This section looks for the share of F replaced by H at which CaF2 (fluorite) has a density of 3.18 g/cm³. A deviation of 0.07 g/cm³ is allowed. The calculations use TM in VASP. Results can be computed for 0, 37.5, 50, 87.5 and 100 %, but not for any other setting.

The first calculation is at 87.5 %. The result is 1.97 g/cm³. This value is too low. One run does not show which way to go. So a second run is made at 37.5 %. It gives 2.68 g/cm³. The last two runs define a straight line. This line reaches the target at roughly 2 %. The run at the nearest setting, 0 %, gives 3.21 g/cm³. The target of 3.18 g/cm³ is met within the tolerance. The search took three runs.

Here are all the runs in the order they were carried out.

| share replaced (%) | density (g/cm³) |
|---|---|
| 87.5 | 1.97 |
| 37.5 | 2.68 |
| 0 | 3.21 |